At which biaxial strain in the (0001) plane does the mean nearest-neighbour distance of K2BrCl (R-3m) come to 3.1411 Å, within 0.0010 Å? We answer this with r2SCAN+rVV10 runs in VASP 6.6.1. We can run the calculations only at -3, -2, -1 and 0 %.

At 0 % the calculation returns 3.1685 Å. The value so far is too high. Since stretching a crystal usually moves its atoms apart, the next run moves to −1 %, which gives 3.1596 Å. From the last two runs a straight line gives roughly −3.1 %. We take −3 % as the nearest setting. Result: 3.1411 Å. This meets the target of 3.1411 Å, so no further runs are needed.